The target is a band gap of 1.650 eV for Sr2TiPbO6 (P4/mmm), with a tolerance of 0.020 eV, and the setting to be varied is the pressure. The calculations are done with PBEsol in Quantum ESPRESSO. For this question, the available settings are 0, 2.5, 5 and 7.5 GPa. Runs at any setting in between cannot be made.

The first calculation, at 0 GPa, gives 1.248 eV. With the first run at an extreme setting and its value too low, all remaining choices lay on one side. Of these, 2.5 GPa was taken next. Its result was 1.389 eV. A straight line through the last two results reaches the target at about 7.1 GPa. The nearest available setting is 7.5 GPa, which gives 1.656 eV. At 7.5 GPa, the value of 1.656 eV satisfies the target, so the search ends here, having required three runs.